# A target minimum direct gap among crystals that contain boron

This search looks through 13 crystals that contain boron for a minimum direct gap of 1.93 eV, within 0.10 eV. I ran r2SCAN calculations in VASP for one candidate after another.

The table below lists the mean atomic mass of each candidate, which was already known.

```
candidate  structure  mean atomic mass (u)
In3BN4          R-3m                  51.4
NaCaBO3         C2/c                  20.3
LuBO3           R-3c                  46.8
AlGa2BP4          Cm                  37.6
ScGa2BN4        P3m1                  31.4
InBP2          P-4m2                  46.9
AlBN2          P-4m2                  16.5
Al2B3N5          R3m                  15.6
AlBN2           R-3m                  16.5
Sc3Al2BN6       P3m1                  23.6
GaB2N3          Imm2                  22.2
InCu2BTe4        I-4                  95.4
YSc4BN6         P3m1                  30.3
```

Among crystals that contain boron, earlier results indicate that a higher mean atomic mass usually comes with a smaller minimum direct gap. This tells me which candidate to try.

I started with AlGa2BP4 and obtained 1.38 eV. Since the value falls short of the target, I took YSc4BN6, whose mean atomic mass is lower at 30.3 u. The result was 1.91 eV. This is the crystal the search was meant to find, and no further candidates need checking.